## Finding the biaxial strain in the (0001) plane that gives GaP (wurtzite) a chosen density

This section determines the biaxial strain in the (0001) plane that brings the density of GaP (wurtzite) to 3.809 g/cm³ within 0.010 g/cm³. The calculations use PET-OMat-S in UPET. The calculations cover only the settings 0, +1, +2 and +3 %.

At 0 %, the starting point, the calculation yields 3.999 g/cm³. The value so far is too high. Since stretching a crystal usually lowers its density, the next run moves to +2 %, which gives 3.869 g/cm³. A straight line through the two latest runs meets the target near +2.9 %. The closest setting on offer is +3 %. It returns 3.807 g/cm³. This meets the target 3.809 g/cm³ within the tolerance and ends the search after three runs.